# Finding the biaxial strain in the (0001) plane at which Na3LiICl3 (R3m) reaches a target minimum direct gap

We determine at what biaxial strain in the (0001) plane the minimum direct gap of Na3LiICl3 (R3m) comes to 2.812 eV within a tolerance of 0.010 eV. The calculations are carried out with PBEsol in VASP. Within the present set of calculations, the setting can take only the values -1, 0, +1 and +2 %, and values in between are not accessible.

Starting at 0 %, we obtain 2.739 eV.

Because the value is too low and the direction of the change is not yet known, a second calculation is carried out at +1 %, giving 2.808 eV. The result therefore agrees with the target of 2.812 eV within the tolerance, and no further runs are needed.